### Search over biaxial strain in the (010) plane for a target mean nearest-neighbour distance of Mg2Zn3O5 (Imm2)

The aim is to find the biaxial strain in the (010) plane at which Mg2Zn3O5 (Imm2) has a mean nearest-neighbour distance of 1.975 Å, within 0.001 Å. Each run is a MACE-MPA-0+D3(BJ) calculation in MACE. Runs are possible at -1, -0.5, 0, +0.5 and +1 % only.

Starting at 0 % gives 1.979 Å. The result so far is too high, and stretching a crystal usually moves its atoms apart. This points to −0.5 %. Result: 1.975 Å. This is within the tolerance, and the search ends after two runs.